**Pressure required for a target effective hole mass in K2BrCl (P4/mmm)**

This section finds, by PBE calculations in Elk 10.4.9, the pressure at which the effective hole mass of K2BrCl (P4/mmm) comes within 0.020 mₑ of 1.294 mₑ. Calculations are available only at 0, 1.5, 3 and 4.5 GPa.

Starting at 0 GPa, the value obtained is 1.558 mₑ. The value from the first run, taken at the outermost setting, was too high. This left one side of the range open, and 1.5 GPa was tried next, with the result 1.364 mₑ. A further step in the same direction, to 4.5 GPa, gives 1.171 mₑ. The straight line through the previous two results meets the target at roughly 2.6 GPa, so the next run is at 3 GPa, the closest setting available. It gives 1.254 mₑ. The target 1.294 mₑ lies between the results for 1.5 GPa and 3 GPa, which are adjacent settings. Neither is within the tolerance. Of the two, 3 GPa is closer (1.254 mₑ). A straight line between them gives about 2.5 GPa for the target.